Here is the search for a minimum direct gap of 4.01 eV, within 0.10 eV, among 10 crystals of three elements. The minimum direct gap was calculated for one candidate at a time, with LAK in VASP.

For each candidate, the volume per atom is known from earlier work, and I've listed it below.

```
candidate         structure  volume per atom (Å³)
Ga4SbP3                Amm2                23.264
Zn2TeSe                P3m1                26.889
K4CdAs2                R-3m                38.971
SrSnO3     cubic perovskite                13.582
HfNiGe         half-Heusler                16.946
NaNO3                  R-3c                11.640
HfTiS4                I-4m2                22.881
ZnSn2O3                C2/m                17.101
TiPtSn         half-Heusler                20.406
AlIn3As4                 Pm                28.184
```

Past results for crystals of three elements show the volume per atom and minimum direct gap moving in opposite directions for the most part, with a larger volume per atom generally meaning a smaller minimum direct gap. That shaped the order of the search. The first candidate was K4CdAs2, with a minimum direct gap of 1.08 eV. Since the result is below the target, I picked ZnSn2O3, whose volume per atom is smaller, at 17.101 Å³. It came out at 2.02 eV. With the result too low, I turned to NaNO3, which has a smaller volume per atom (11.640 Å³), and obtained 3.95 eV. So this is the crystal in question, and the search ended after three runs.